We want to find the biaxial strain in the (001) plane at which Fe2NiB3 (Cmcm) has a net spin moment per atom of 0.20 μB, give or take 0.01 μB. To find it, we run PBE in the unnamed plane-wave code. We can only run the calculation at a fixed set of settings, namely -4.5, -3, -1.5 and 0 %.

Starting at 0 %, the result is 0.24 μB.

So the opening run was at the edge of the range, and it gave too high a value. There is no room to go further out, which means every remaining candidate is on one side. We take -3 % next and get 0.16 μB.

If we draw a straight line through the last two runs, it reaches the target at about -1.5 %. The nearest setting we can use is -1.5 %, and that gives 0.20 μB.

So the result falls within the tolerance, and the search is finished after three runs.